The task is to pick, from 11 crystals of space group P2/m, a crystal with a formation energy of -0.56 eV/atom within 0.06 eV/atom. We calculate the formation energy with PBE in VASP, one candidate at a time.

The following table gives the mean nearest-neighbour distance of the candidates, as found in earlier calculations.

```
candidate	mean nearest-neighbour distance (Å)
Cu4SiSnO8	1.91
AgMo5	2.70
TiPtP2Cl2	2.32
Mg5CuO6	2.07
TaVC2	2.12
ZrHfNb2Se8	2.73
Ni3Ag3Au2Sn4	2.67
Sn6Se5S	3.00
NbWMo2	2.76
Na2LiAs3S6	2.53
GeSn3O8	2.01
```

The choice is guided by a trend seen in earlier results for crystals of space group P2/m: a larger mean nearest-neighbour distance mostly comes with a higher formation energy.

We begin with Na2LiAs3S6, which gives -0.39 eV/atom. This is too high, so we turn to a crystal with a smaller mean nearest-neighbour distance: TiPtP2Cl2, with 2.32 Å. It gives -0.36 eV/atom. With TiPtP2Cl2 the result moved away from the target, so the mean nearest-neighbour distance does not account for everything. Since the result is too high, we move to TaVC2, whose mean nearest-neighbour distance of 2.12 Å is smaller. Its result is -0.54 eV/atom. This crystal is the one we were looking for, found after three runs.